# A search for a target mean nearest-neighbour distance of SrCaCu2O4 (P4/mmm) by adjusting the biaxial strain in the (110) plane

The aim is to find the biaxial strain in the (110) plane at which the mean nearest-neighbour distance of SrCaCu2O4 (P4/mmm) reaches 2.0759 Å, within 0.0010 Å. Calculations with AM05 in SIESTA are used to answer this. At settings other than -3, -2, -1 and 0 %, no runs could be done.

At 0 %, the first calculation gives 2.0911 Å. Up to this point the value was too high. It is known that stretching a crystal usually moves its atoms apart, so the search moved to −2 % and obtained 2.0760 Å. This meets the target within the tolerance, which ended the search.